Among 15 crystals of space group P4/mmm that contain silicon, the one with a density of 7.63 g/cm³ is to be found, to within 0.30 g/cm³. The candidates are calculated one at a time in the unnamed code with r2SCAN.

Before the search is started, the mean atomic mass is known for every candidate, as shown below.

\begin{tabular}{lr}
\hline
candidate & mean atomic mass (u) \\
\hline
CoIrSi4 & 61 \\
Ru4SiGe & 84 \\
FeSi2 & 37 \\
ZnGa2SiO6 & 33 \\
CoNiSi4 & 38 \\
CoRuSi4 & 45 \\
PtSiGe & 99 \\
La2NiSiTe6 & 113 \\
Ta2SiC & 100 \\
Mg4SiGe & 33 \\
IrRuSi4 & 68 \\
IrRuSi2 & 87 \\
V2SiC & 35 \\
CoMoSi4 & 45 \\
Nb2SiC & 56 \\
\hline
\end{tabular}

From earlier results it is known that, for crystals of space group P4/mmm that contain silicon, the density is mostly higher when the mean atomic mass is higher. This rule, which is limited to crystals of space group P4/mmm that contain silicon, is followed here.

1. The calculation is first made for ZnGa2SiO6, giving 5.58 g/cm³.
2. This result is too low, so a crystal with a higher mean atomic mass is chosen next: Nb2SiC, whose mean atomic mass is 56 u. It gives 6.64 g/cm³.
3. The next candidate is chosen with a straight line through the last two results, which meets the target at a mean atomic mass of about 77 u. This is closest to Ru4SiGe (84 u), which gives 9.28 g/cm³.
4. If a straight line is drawn through the last two results, the target is expected at a mean atomic mass of about 66 u. The closest candidate left is IrRuSi4 (68 u), for which 7.46 g/cm³ is obtained.

Since the result is close enough to the target, 7.63 g/cm³, this crystal is taken as the answer.